### GaIn3P4 (P3m1): matching a target mean nearest-neighbour distance by varying the strain along [1-100] under uniaxial stress

The task was to set the strain along [1-100] under uniaxial stress so that GaIn3P4 (P3m1) had a mean nearest-neighbour distance of 2.4803 Å, within 0.0005 Å. Calculations with PBEsol in Quantum ESPRESSO answered it. Runs were possible only at -1, 0, +1 and +2 %.

A first run at 0 % came out at 2.4753 Å.
So far the result was too low. It is known that stretching a crystal usually moves its atoms apart. That pointed to +2 % as the next setting. The run gave 2.4805 Å.
The target was 2.4803 Å, and this result fell within the tolerance. The search ended.
By interpolation, exactly 2.4803 Å corresponded to about +1.92 %.